Which of 9 crystals of space group R-3m that contain silver has an elastic constant C12 of 81.8 GPa, within 1.0 GPa? The elastic constant C12 is calculated with MACE-MPA-0 in MACE, one candidate at a time.

Formation energy for each candidate, from earlier calculations:

| candidate | formation energy (eV/atom) |
|---|---|
| InAgAuPd | -0.2284 |
| CaAg4Sb2 | -0.2772 |
| ZnCd2Ag4Pd | -0.0851 |
| CaAg4Bi2 | -0.1816 |
| CaAg4As2 | -0.2948 |
| Y4GaAgHg2 | -0.4902 |
| InCd2Ag4Pd | -0.0793 |
| Al2Cu3Ag3 | -0.0479 |
| Cd2Ag4AuPd | -0.0987 |

Earlier results for crystals of space group R-3m that contain silver show that those with a higher formation energy mostly have a higher elastic constant C12. This guides the choice.

The first candidate is Cd2Ag4AuPd, with an elastic constant C12 of 74.1 GPa. Too low. Next is Al2Cu3Ag3, whose formation energy is higher (-0.0479 eV/atom). Result: 81.6 GPa. This is the crystal sought. The search took two runs.